We want the pressure at which Rb2S (antifluorite) has a static permittivity of 6.10, give or take 0.04, and find it with PBE+D3(BJ) in Quantum ESPRESSO 7.5. Any answer must be taken from the settings that can actually be run, which are 0, 1, 2 and 3 GPa.

The search begins with a run at 1 GPa, giving 5.72. The value is too low, but one run alone does not tell us which way to move. A second run at 3 GPa gives 5.31. A straight line through the last two runs reaches the target at about -0.9 GPa. The nearest available setting is 0 GPa, which gives 6.11. That is close enough to the target of 6.10, and the search stops after three runs.